Which of 12 crystals of space group Imm2 has a maximum zone-centre phonon frequency without LO shift of 476 cm⁻¹, within 20 cm⁻¹? We calculate the maximum zone-centre phonon frequency without LO shift one candidate at a time with MACE-MPA-0 in MACE. Each candidate's mean atomic mass is given here:

```
candidate,mean atomic mass (u)
ZnCdSnO3,57.42
Hf2SeS3,88.69
VSi4C5,22.33
Al2Ga2InSb5,91.70
Ti2Mo2CN3,42.71
ZrAl2PbO6,44.84
LaLuAl2O6,46.38
NaGaCuS3,42.07
YScBN3,31.12
Ca3ZnO4,31.20
CdCu3Sn2O8,47.75
BaMnPbAs,118.60
```

We use a trend from earlier results for crystals of space group Imm2: where the mean atomic mass is higher, the maximum zone-centre phonon frequency without LO shift is mostly lower.

We calculate BaMnPbAs first and get 189 cm⁻¹. Too low. Next is Hf2SeS3, whose mean atomic mass is lower, at 88.69 u. The result is 321 cm⁻¹. From the last two results, a straight line gives about 53.57 u for the mean atomic mass. We take ZnCdSnO3 (57.42 u) and get 409 cm⁻¹. Fitting a straight line to the last two results points to about 33.61 u in mean atomic mass. Among those left, Ca3ZnO4 is nearest with 31.20 u. Its result is 465 cm⁻¹. This crystal is the one we were looking for.